The question is which share of Mg replaced by Zn brings the lattice parameter a of Mg4SiSnO8 (F-43m) to 8.397 Å, within 0.002 Å. Calculations with PBEsol in Quantum ESPRESSO 7.5 answer it. The set of possible settings is limited to 0, 25, 50, 75 and 100 %.

The first run, at 50 %, gives 8.392 Å.

That is too low. The direction is not yet clear, so a second run follows at 75 %. It gives 8.404 Å. No setting meets the target. The neighbouring settings 50 % and 75 % bracket 8.397 Å. Neither result is within the tolerance. The closer one is 50 %, at 8.392 Å. A straight line between the two reaches 8.397 Å at about 60 %.